At which biaxial strain in the (001) plane does CoRh2O4 (spinel) attain a volume per atom of 11.230 Å³, within a tolerance of 0.020 Å³? Calculations with MACE-MPA-0 in MACE 0.3.16 are used to answer this. Calculations are available only at the following settings: -2, -1, 0, +1 and +2 %.

The first run, at 0 %, gives 11.388 Å³. At this stage the result is too high. It is known that stretching a crystal usually gives it more volume. The search therefore moves to −1 %, where the calculated value is 11.311 Å³. The straight line through the two latest results crosses the target at about −2.1 %. Accordingly, the next run is made at −2 %, the closest available setting. It gives 11.228 Å³. The deviation from 11.230 Å³ is within the tolerance. The search is therefore complete after three runs.